### A search for Debye temperature among crystals of space group Cmmm

The aim is to find, among 9 crystals of space group Cmmm, one with a Debye temperature of 317 K, give or take 9 K. Candidates are calculated one by one with MACE-MPA-0 in MACE.

The table below shows each candidate's mean nearest-neighbour distance, as found in earlier calculations.

```
candidate   mean nearest-neighbour distance (Å)
Mg3ZnO4                                  2.1233
Ni2PdPt                                  2.6298
NaLiBi2O6                                2.1960
FeCo2Ni                                  2.4977
TaNbW4                                   2.7510
NbMnO4                                   1.9884
Hf3TiSi4                                 2.6052
HfTaCo4Ge4                               2.4109
MgBi2O6                                  2.1186
```

In earlier results for crystals of space group Cmmm, a lower Debye temperature mostly came with a larger mean nearest-neighbour distance, so the mean nearest-neighbour distance serves as a guide. The first candidate is NbMnO4, with a Debye temperature of 535 K. Above target. Next is HfTaCo4Ge4, chosen for its larger mean nearest-neighbour distance (2.4109 Å), and it gives 322 K. That is a match, which ends the search after two runs.